### The lattice parameter c of GaIn5Sb6 (P3m1) as a function of pressure

The goal is a lattice parameter c of 21.936 Å for GaIn5Sb6 (P3m1), with a tolerance of 0.050 Å. We vary the pressure and calculate each case with r2SCAN in VASP. Runs can only be made at 0, 2, 4, 6 and 8 GPa.

The first run, at 0 GPa, gives 22.651 Å.

Here the result is too high. Since pressure usually shortens the lattice parameters, we can tell where to look rather than guess. The next run uses 4 GPa, and it yields 22.117 Å.

A straight line through the last two runs reaches the target at about 5.4 GPa. The nearest available setting is 6 GPa, which gives 21.921 Å.

The result lies within the tolerance, so no further runs are needed.